The task is to find which of 15 crystals of space group R3m has an effective hole mass of 1.0 mₑ, within 0.1 mₑ. The effective hole mass is calculated with LAK in VASP 6.6.1, one candidate at a time. We begin from the minimum direct gap of the candidates, available from earlier calculations and listed below.

| candidate | minimum direct gap (eV) |
|---|---|
| LiBrO3 | 4.248 |
| MgAl2O4 | 5.696 |
| Si4SnC5 | 3.197 |
| HfZnP2 | 1.980 |
| Zn2TeSe | 1.166 |
| NaGeNO | 0.894 |
| HfGeO3 | 4.130 |
| YSc2Al2N5 | 1.917 |
| YSc2Ga2N5 | 2.030 |
| MgZnTe2 | 1.937 |
| LiAlSe2 | 1.501 |
| TiSnPb2O6 | 3.276 |
| KScTeS | 1.767 |
| CuSiAsS | 0.672 |
| ScGaO3 | 2.685 |

Within crystals of space group R3m, earlier results show a larger minimum direct gap mostly paired with a larger effective hole mass, and this is what guides the choice here. We begin with ScGaO3 and obtain 0.7 mₑ. Too low. Following the rule of thumb, we choose TiSnPb2O6, whose minimum direct gap of 3.276 eV is larger, and find 0.8 mₑ. Joining the last two results by a straight line, we expect the target at a minimum direct gap of about 4.458 eV. Among those left, LiBrO3 (4.248 eV) is nearest and gives 1.0 mₑ. At 1.0 mₑ, LiBrO3 meets the target of 1.0 mₑ, so the search is complete.